# Search for the biaxial strain in the (001) plane that gives W2TeO9 (P4/mmm) the wanted volume per atom

The aim is to find the biaxial strain in the (001) plane at which W2TeO9 (P4/mmm) has a volume per atom of 13.87 Å³ (within 0.05 Å³), using r2SCAN calculations carried out with VASP. At -2, -1, 0, +1 and +2 %, and at no other setting, runs could be performed.

The first run, at 0 %, gives 13.60 Å³.

The value obtained so far is too low. Since stretching a crystal usually gives it more volume, the next run uses +1 %, which gives 13.86 Å³. With this value inside the tolerance, the search is complete.